Question: at which share of P replaced by As does GaP (zinc blende) reach a bulk modulus of 74 GPa, to within 1 GPa? The answer comes from PET-MAD-S 1.6 calculations run in UPET. Runs exist for 0, 25, 50, 75 and 100 % and for no other settings.

A first calculation at 75 % comes out at 66 GPa. That is too low, and one run doesn't show which way to go, so a second run follows at 50 %. It gives 69 GPa. From the last two runs, a linear estimate gives roughly 8 %. The next run is at 0 %, the nearest available, and gives 78 GPa. A straight line through the last two runs reaches the target at about 22 %. The nearest available setting is 25 %, which gives 73 GPa. This lands within the tolerance around the target of 74 GPa, so no further runs are needed.